# Finding the strain along [001] under uniaxial stress that gives CsPbBr3 (cubic perovskite) the volume per atom I want

Which strain along [001] under uniaxial stress brings the volume per atom of CsPbBr3 (cubic perovskite) to 40.34 Å³, within 0.07 Å³, can be answered with r2SCAN calculations in VASP 6.6.1, and that is what was done here. We can run the calculation at -4.5, -3, -1.5 and 0 % and at no other setting.

A first calculation at 0 % comes out at 41.78 Å³.

Because stretching a crystal usually gives it more volume, a result that is too high points toward -3 %. Running that setting gives 40.83 Å³.

Drawing a straight line through the two most recent points puts the target near -4.5 %, so the next run is at -4.5 %, the closest setting available, and it yields 40.37 Å³.

That is within the tolerance of the target, so the search stops here.